This record covers a search among 10 crystals that contain barium for a mean nearest-neighbour distance of 3.20 Å within 0.05 Å. The mean nearest-neighbour distance of each candidate was calculated individually, using PBEsol in VASP 6.6.1. The candidates and their known mean atomic mass were as follows.

| candidate | structure | mean atomic mass (u) |
|---|---|---|
| Ba4Te3S | Pm-3m | 120.5 |
| BaSr | CsCl type | 112.5 |
| BaCaZr2O6 | Amm2 | 45.6 |
| Ba2FeHgO4 | P4/mmm | 74.4 |
| Ba5Br8Cl2 | P4/n | 93.1 |
| BaGe2P2 | I4/mmm | 68.9 |
| BaSrHfGeO6 | F-43m | 57.2 |
| Ba3Mn2O8 | R-3m | 50.0 |
| Ba2Zr2N3F3 | P-4m2 | 55.6 |
| BaZnAsF | P4/nmm | 74.2 |

The candidates were ordered using a trend found in earlier results for crystals that contain barium: those with a higher mean atomic mass mostly had a larger mean nearest-neighbour distance.

The first candidate was Ba4Te3S, with a mean nearest-neighbour distance of 3.41 Å.

Too high. The next candidate, BaSr, had a lower mean atomic mass (112.5 u) and gave 4.15 Å.

Against expectation from the mean atomic mass, the result for BaSr moved away from the target. The search was continued. With the result too high, the search moved to a lower mean atomic mass: Ba2FeHgO4 (74.4 u), which gave 2.23 Å.

The last two results, joined by a straight line, indicated a mean atomic mass of roughly 93.6 u. The next candidate was Ba5Br8Cl2 (93.1 u), giving 3.20 Å.

With 3.20 Å, Ba5Br8Cl2 was within tolerance, and the search ended after four runs.